The aim of this series is to determine at which biaxial strain in the (0001) plane the minimum direct gap of Ca5ZnO6 (P-6m2) reaches 2.564 eV, within 0.006 eV. Calculations with PBE in CP2K are used to answer this. Prior to these calculations, the crystal structures had been relaxed with r2SCAN. The runs are restricted to -1.5, 0, +1.5 and +3 %, and no other settings are available.

The initial run was made at 0 % and produced 2.604 eV.
As the value is too high and the direction of the dependence is not yet known, a second run followed at +3 %, with the result 2.506 eV.
On a straight-line estimate through the last two results, the target lies at about +1.2 %. The next run was therefore made at +1.5 %, the nearest possible setting, and gave 2.561 eV.
The search is therefore complete, having required three runs in total.